## Adjusting pressure to reach a target lattice parameter c in CdSiSbN (P3m1)

A series of r2SCAN calculations in GPAW 26.7.0 was undertaken to establish the pressure at which the lattice parameter c of CdSiSbN (P3m1) lies within 0.002 Å of 6.480 Å. The available settings are limited to 0, 0.5, 1 and 1.5 GPa, and calculations at intermediate values are not possible.

The initial run was made at 0 GPa and produced 6.494 Å. The value obtained so far is too high. Since pressure usually shortens the lattice parameters, the next run was made at 1 GPa, which gives 6.466 Å. A linear estimate from the last two results places the target at about 0.50 GPa. The run was made at 0.5 GPa, the closest setting available, and yielded 6.480 Å. The tolerance is met, and the search is accordingly closed.

The table below gives the complete record of runs, arranged in the order in which they were made.

\begin{tabular}{lr}
\hline
pressure (GPa) & c (Å) \\
\hline
0 & 6.494 \\
1 & 6.466 \\
0.5 & 6.480 \\
\hline
\end{tabular}